### Matching a prescribed density within a set of crystals that contain sulfur

The question here is which of 14 crystals that contain sulfur has a density of 6.08 g/cm³, within 0.10 g/cm³. The density is calculated for one candidate at a time with TM in VASP. The mean atomic mass is already known for every candidate and is listed below.

```json
[
  {"candidate": "Mg3CdS4", "structure": "P-43m", "mean atomic mass (u)": 39},
  {"candidate": "Ag2HgSnSe2S2", "structure": "Fmm2", "mean atomic mass (u)": 95},
  {"candidate": "TiS", "structure": "WC type", "mean atomic mass (u)": 40},
  {"candidate": "TeS3", "structure": "R-3c", "mean atomic mass (u)": 56},
  {"candidate": "Zn2GaCuS4", "structure": "I-42m", "mean atomic mass (u)": 49},
  {"candidate": "SrAs2S6", "structure": "P-31m", "mean atomic mass (u)": 48},
  {"candidate": "MgS", "structure": "wurtzite", "mean atomic mass (u)": 28},
  {"candidate": "SrBiAsS6", "structure": "P312", "mean atomic mass (u)": 63},
  {"candidate": "SrBi2S6", "structure": "P-31m", "mean atomic mass (u)": 78},
  {"candidate": "SiS2", "structure": "I-42d", "mean atomic mass (u)": 31},
  {"candidate": "VS", "structure": "WC type", "mean atomic mass (u)": 42},
  {"candidate": "ZnS", "structure": "zinc blende", "mean atomic mass (u)": 49},
  {"candidate": "Ga2CuPS2", "structure": "I-4m2", "mean atomic mass (u)": 50},
  {"candidate": "Al2Se2S", "structure": "Cm", "mean atomic mass (u)": 49}
]
```

The choice of the next candidate draws on earlier results for crystals that contain sulfur: there, a higher mean atomic mass mostly accompanies a higher density. Starting with VS, the calculation gives 5.31 g/cm³. Too low a result points to a higher mean atomic mass, and TeS3, at 56 u, is calculated next, yielding 4.55 g/cm³. With TeS3, the result departs from the target rather than approaching it, so mean atomic mass does not account for everything. The search proceeds. Since the value is too low, a crystal with a higher mean atomic mass is chosen next. This is SrBi2S6, with 78 u, and it gives 4.67 g/cm³. The result is too low, so the next candidate should have a higher mean atomic mass: Ag2HgSnSe2S2, at 95 u, which gives 6.05 g/cm³. Since the result is close enough to the target of 6.08 g/cm³, this is the crystal sought, found after four runs.